We wish to determine the pressure that brings the density of FeSe2 (Pnnm) to 7.258 g/cm³, to within 0.020 g/cm³. The calculations are made in UPET with PET-OMat-S. In the present case, a calculation can be run at 0, 2, 4 and 6 GPa only.

Our starting point is 0 GPa, which gives 7.132 g/cm³.

Our result is too low, and we use what is known to decide the next step. As pressure raises the density, the appropriate setting is 4 GPa. With it we obtain 7.355 g/cm³.

If we draw a straight line through the last two runs, it meets the target at roughly 2.3 GPa. We therefore take the nearest available setting, 2 GPa, and obtain 7.248 g/cm³.

With this result the target is met within the tolerance. In total the search required three runs.